From a set of 13 films that contain silicon, a crystal with a work function of 3.9 eV, allowing a deviation of 0.1 eV, is to be found. Each candidate is calculated individually in VASP at the r2SCAN level.

The following table lists the mean nearest-neighbour distance of every candidate, as known from earlier calculations.

| candidate | crystal structure | film | mean nearest-neighbour distance (Å) |
|---|---|---|---|
| TiIrSi2(001) | P2_1/m | 6.0 Å | 2.392 |
| PdPtSi(010) | Amm2 | 3.7 Å | 2.339 |
| HfPtSi2(010) | Pmn2_1 | 11.4 Å | 2.494 |
| NiPtSi2(110) | P4mm | 4.6 Å | 2.330 |
| NiIrSi2(100) | Pmn2_1 | 3.4 Å | 2.222 |
| Nb2MoSi6(001) | C222 | 13.1 Å | 2.548 |
| W3Mo2Si10(001) | Fmmm | 11.3 Å | 2.539 |
| NiRu2Si2Ge(110) | P4/mmm | 4.2 Å | 2.429 |
| Pd6Si2Ge(10-10) | P-62m | 5.7 Å | 2.391 |
| NiSi(010) | Pmmn | 9.8 Å | 2.305 |
| Si3Ge4C(11-20) | P3m1 | 5.6 Å | 2.223 |
| Ni2PtSi4(11-20) | R-3m | 7.3 Å | 2.297 |
| CaSi2(11-20) | R-3m | 3.8 Å | 2.475 |

Earlier results for films that contain silicon show that those with a larger mean nearest-neighbour distance mostly have a smaller work function. This is used to guide the choice of candidates.

The search starts with NiPtSi2(110), which gives 5.0 eV.

A larger mean nearest-neighbour distance is sought in the next candidate because the last result lies above the target. This leads to W3Mo2Si10(001), with 2.539 Å, which gives 4.1 eV.

The last result exceeds the target. A candidate with a larger mean nearest-neighbour distance is therefore calculated: Nb2MoSi6(001) (2.548 Å), which yields 3.9 eV.

With this result inside the tolerance, the crystal is identified as the one sought, after three runs.